To determine the strain along [001] under uniaxial stress at which Ni3Cu3Sn2 (Pmm2) attains a mean nearest-neighbour distance of 2.569 Å, within 0.001 Å, a series of PBEsol calculations was carried out in VASP. Only the settings -1, -0.5, 0, +0.5 and +1 % can be examined, as the runs are restricted to these values.

The search begins at +1 %, where the value is 2.573 Å. It is known that stretching a crystal usually moves its atoms apart. As the result so far was too high, the search continued with 0 %, yielding 2.564 Å. A linear estimate based on the two most recent runs places the target near +0.56 %, so the next calculation is made at +0.5 %, the closest available setting. It yields 2.569 Å. That result falls within the tolerance, which brought the search to an end.